For NiB (Cmcm), we vary the biaxial strain in the (100) plane until the phonon-limited resistivity at 300 K matches 9.67 μΩ cm within 0.05 μΩ cm. All runs use PBEsol in the unnamed plane-wave code. The available settings are limited to -2.4, -1.6, -0.8 and 0 %.

A first run at 0 % gives a value of 10.17 μΩ cm. Since the first run starts from the edge of the range and gives too high a value, the search can only move one way. The run with -1.6 % follows and gives 9.36 μΩ cm. A straight line through the last two runs reaches the target at about -0.99 %. The nearest available setting is -0.8 %, which gives 9.66 μΩ cm. The search therefore ends after three runs, since the result falls within the tolerance.

We summarize all of these runs in the table below, listed in the order in which they ran.

| strain (%) | resistivity from phonons at 300 K (μΩ cm) |
|---|---|
| 0 | 10.17 |
| -1.6 | 9.36 |
| -0.8 | 9.66 |